We search for the biaxial strain in its plane that brings the film height of Hf3SnSe2S6 (single layer) to 3.28 Å within 0.01 Å, using PBE in the unnamed code. The available runs cover 0, +0.75, +1.5 and +3 % and no settings in between.

The first run, at 0 %, gives 3.30 Å. The search opens at the extreme end of the range, and the result there is too high. That leaves settings on one side only. We run +1.5 % next and obtain 3.25 Å.

From the last two runs, a linear estimate gives about +0.60 %. The closest setting is +0.75 %, and it gives 3.28 Å. This is close enough to 3.28 Å to meet the tolerance, so no further runs follow.